We look among 10 crystals that contain bromine for one with a band gap of 1.3 eV, to within 0.2 eV. Each candidate is calculated separately with r2SCAN+D3(BJ) in GPAW 26.7.0. Before these calculations, all structures had been relaxed with PBE.

We already have the mean atomic mass for all candidates, as listed here.

```
candidate            mean atomic mass (u)
Cs2GePbBr6 (P4/mmm)                 102.5
Cs2InAuBr6 (Fm-3m)                  105.7
Cs2BrF (R-3m)                        91.2
Rb2InAuBr6 (Fm-3m)                   96.2
Cs2InAgBr6 (Fm-3m)                   96.8
K2InAuBr6 (Fm-3m)                    86.9
Li8H6BrClO6 (Pm)                     12.4
Cs2LiInBr6 (Fm-3m)                   86.7
Cs2InCuBr6 (Fm-3m)                   92.4
Li4H3BrO3 (P2_1/m)                   14.4
```

Earlier results for crystals that contain bromine show that those with a higher mean atomic mass mostly have a smaller band gap. We use this to guide the choice of the next candidate.

The first candidate is Cs2BrF, and its band gap comes out at 4.9 eV.

That is above the target, so the next candidate should have a higher mean atomic mass: Cs2GePbBr6, whose mean atomic mass is 102.5 u. It gives 1.2 eV.

This is close enough to the target, and the search among the candidates ends here after two runs.